Finding the pressure at which WMoO4 (Cm) reaches a target volume per atom

At what pressure does WMoO4 (Cm) reach a volume per atom of 10.99 Å³, within 0.03 Å³? Calculations with PBE+D3(BJ) in VASP 6.6.1 can answer that, as follows. Of all the settings one might want, only 0, 1.5, 3 and 4.5 GPa can actually be computed.

The first calculation is at 4.5 GPa and yields 10.82 Å³. So far the result is too low, and because pressure lowers the volume per atom, the search moves to 1.5 GPa. That run gives 11.19 Å³. The linear estimate from the last two runs is about 3.1 GPa. The nearest setting I can use is 3 GPa, and it gives 10.99 Å³. That is within the tolerance, so 3 GPa is the answer, with a value of 10.99 Å³. The search took three runs.